### Locating a specified shear modulus among crystals of space group Cmmm

The search covers 8 crystals of space group Cmmm and stops at one whose shear modulus is 105.8 GPa, within 3.0 GPa. Calculations use PET-OMat-S in UPET 0.3.1, one candidate per run. For each candidate, the mean nearest-neighbour distance is already known from earlier calculations:

| candidate | mean nearest-neighbour distance (Å) |
|---|---|
| Al8Ni5Cu2Rh | 2.52 |
| MnNi9Pt2 | 2.52 |
| Hf3VO8 | 2.15 |
| Al3Ga | 2.87 |
| Al4Ni3Pt | 2.53 |
| MoS2O9 | 1.69 |
| NbWMo2 | 2.74 |
| AlIn3Pt2 | 2.68 |

In crystals of space group Cmmm, the shear modulus is mostly lower when the mean nearest-neighbour distance is larger, as earlier results show. The search uses this trend to pick candidates.

1. The first run, for AlIn3Pt2, yields a shear modulus of 26.7 GPa.
2. The result lies below the target. Next is Hf3VO8, whose mean nearest-neighbour distance of 2.15 Å is smaller, and the calculation gives 107.4 GPa.

With this value inside the tolerance, the crystal is the one sought, and the workflow finishes after two runs.